**Effective hole mass across crystals of four elements**

Which of 14 crystals of four elements gives an effective hole mass of 1.476 mₑ? We accept results within 0.070 mₑ. Calculations use PBE in ABINIT, one candidate at a time. For each candidate, the band gap is known from earlier calculations. The table lists these values.

```
candidate    structure  band gap (eV)
Al2GaIn2P5          Cm           1.48
YGaIn2N4            Cm           0.44
YSc2AlN4            Cm           0.46
Ba2Li2AsP         Pmm2           0.68
Y6ScGaN8          C2/m           0.38
ScAl2InO6        P-3m1           2.82
K2ReBr3Cl3         R3m           1.10
Li2GaInO4        P-3m1           2.06
Zn2GeSnO6           R3           1.68
Sr2GaSbO6        Fm-3m           0.77
CaMgZnN2          P2/c           1.28
SiGeSn2O8         Imm2           1.44
MgCd7Te5Se3         Cm           0.60
Na6SbPS8           P-4           1.77
```

In earlier results for crystals of four elements, candidates whose band gap is larger mostly have an effective hole mass that is larger. We rely on this when choosing.

For Al2GaIn2P5, the first candidate, we get 0.243 mₑ. Since the value is too low, we look for a larger band gap. Li2GaInO4 has 2.06 eV. It gives 1.499 mₑ. This crystal matches the target within the tolerance. The search is done.